Among 10 crystals of space group R-3m, one is sought whose band gap equals 6.1 eV to within 0.2 eV. Calculations with PBE0@PBE in GPAW 26.7.0 are made for a single candidate at a time. Note on method: the structures were relaxed with PBEsol ahead of, and independently of, the calculations reported here.

The search is guided by the mean atomic mass, which is already known for all candidates:

```
candidate    mean atomic mass (u)
Pb2TeS                      143.5
Cs4HgP2                     113.5
Ge2TeSe                      88.0
Na4HgP2                      50.6
Rb4HgP2                      86.3
BaPbF6                       57.3
Cs2Cd2Br3F3                  78.7
KLaSe2                       84.0
K4HgP2                       59.8
Zn2Al3GaO8                   29.2
```

In earlier work on crystals of space group R-3m, those with a higher mean atomic mass were mostly found to have a smaller band gap. Candidates are picked with this in mind.

1. The search starts with Pb2TeS, which gives 1.4 eV.
2. This is too low, so a crystal with a lower mean atomic mass comes next: K4HgP2, whose mean atomic mass is 59.8 u. It gives 2.3 eV.
3. The result lies below the target. The next choice, Zn2Al3GaO8, has a lower mean atomic mass of 29.2 u and gives 6.2 eV.

The result is within tolerance of the target, which identifies this as the crystal sought.